### Choosing the biaxial strain in the (0001) plane at which Si4GeSn3 (P3m1) attains a required strain normal to the plane

For Si4GeSn3 (P3m1), which biaxial strain in the (0001) plane gives a strain normal to the plane of 0.50 %, within 0.07 %? We answer this with calculations in VASP 6.6.1, using r2SCAN+D3(BJ). Calculations can be run only at the following settings: -1.6, -0.8, +0.8 and +1.6 %.

The search starts at -1.6 %. The result there is 0.65 %. The value so far is too high. Since a crystal that is stretched in a plane usually gets thinner across it, the next setting to try is -0.8 %, which gives 0.32 %. Since -1.6 % and -0.8 % are adjacent settings whose results lie on opposite sides of 0.50 %, and neither is close enough, no setting satisfies the tolerance. The best available is -1.6 %, which gives 0.65 %. Linear interpolation suggests the target would lie at about -1.24 %.